At which strain along [001] under uniaxial stress does the volume per atom of Sr2TiBr2N2 (I4/mmm) come to 19.415 Å³, within 0.030 Å³? This is determined by calculations with PBEsol in GPAW 26.7.0. Runs can only be made at the following settings: -1.6, -0.8, 0, +0.8 and +1.6 %.

A first run at -1.6 % gives a value of 19.280 Å³. The result so far is too low, and stretching a crystal usually gives it more volume. On that basis the search continues with 0 %, which returns 19.553 Å³.

A straight line through the last two runs reaches the target at about -0.81 %. The nearest available setting, -0.8 %, gives 19.413 Å³. The search ends here, since the result is close enough to the target. Total: three runs.